The question is which biaxial strain in its plane gives WMoO6 (single layer) a band gap of 1.18 eV, with a tolerance of 0.02 eV. PBE calculations in VASP settle it. Runs are restricted to -1.5, -0.75, 0, +0.75 and +1.5 %, and the search is confined to these settings.

Starting at +1.5 %, the result is 1.61 eV. The first run used the setting at one end of the range, and its result was too high. Only settings on one side remain, so the next run used +0.75 %, which gave 1.50 eV. A straight line through the last two runs reaches the target at about -1.43 %. The nearest available setting, -1.5 %, gives 1.18 eV. Since the result is within the tolerance, the search ends.